For NbN (NiAs type), the volume per atom is to be brought to 10.86 Å³, within 0.01 Å³, by varying the strain along [11-20] under uniaxial stress. Calculations with PET-OMat-S in UPET 0.3.1 supply the values. No setting other than -1.5, 0, +1.5 and +3 % is available for a run.

At +1.5 %, the starting point, the result is 11.00 Å³.

The value so far is too high. Since stretching a crystal usually gives it more volume, the next setting is −1.5 %. It gives 10.85 Å³. The target was 10.86 Å³. This result is within the tolerance, so no further run is needed.